To find the shear strain between [110] and [001] that gives Li2S (antifluorite) a band gap of 4.896 eV (within 0.005 eV), we ran a series of G0W0@PBE calculations in VASP. Structural relaxation was done separately, with PBEsol, ahead of the calculations reported here. Only the settings 0, +1.5, +3 and +4.5 % can be used here, so any value in between has to be judged from these runs.

A first calculation at 0 % returns 4.998 eV. Starting from an extreme setting, the first result was too high. Settings on that side are exhausted by definition, so we move inward to +1.5 %. The result there is 4.968 eV. Fitting a straight line to the last two runs gives about +5.1 %. The nearest available setting, +4.5 %, yields 4.899 eV. This falls inside the tolerance, so no further runs are needed. In total the search took three runs.